Which strain along [1-100] under uniaxial stress brings the mean nearest-neighbour distance of MgZn4Se2S3 (R3m) to 2.3827 Å, within 0.0004 Å? PET-MAD-S 1.6 calculations in UPET give the answer. We can run at -1.2, 0, +1.2 and +2.4 % only.

First run at 0 %: 2.3815 Å.

The current result is too low. This points to +1.2 %, because stretching a crystal usually moves its atoms apart, and the run at +1.2 % gives 2.3834 Å.

The search ends without a match. Of 0 % and +1.2 %, whose results enclose the target 2.3827 Å, +1.2 % is closer with 2.3834 Å, but still outside tolerance. A linear estimate places the target at about +0.8 %.